### Setting the volume per atom of Ba3Ti2SnO9 (P4/mmm) through adjustment of the biaxial strain in the (100) plane

Using the unnamed code with PBE, a series of runs is made to locate the biaxial strain in the (100) plane at which the volume per atom of Ba3Ti2SnO9 (P4/mmm) matches 13.656 Å³ to within 0.020 Å³. The available runs are restricted to -1, -0.5, 0, +0.5 and +1 %.

The search begins at 0 %, where the value is 13.514 Å³. It is known that stretching a crystal usually gives it more volume. With the present value too low, the search therefore moves to +0.5 %, which returns 13.602 Å³. On a linear estimate from the two most recent runs, the target lies near +0.81 %. A run at +1 %, the nearest available setting, gives 13.692 Å³. The search ends without a match. Settings +0.5 % and +1 % are neighbours, and their results bracket the target of 13.656 Å³, yet both fall outside the tolerance. Of the two, +1 % comes closest, with 13.692 Å³, and linear interpolation puts the target at roughly +0.80 %.

A summary of the runs, in the order in which they were undertaken, is given in the following table.

```
strain (%)  volume per atom (Å³)
0                         13.514
0.5                       13.602
1                         13.692
```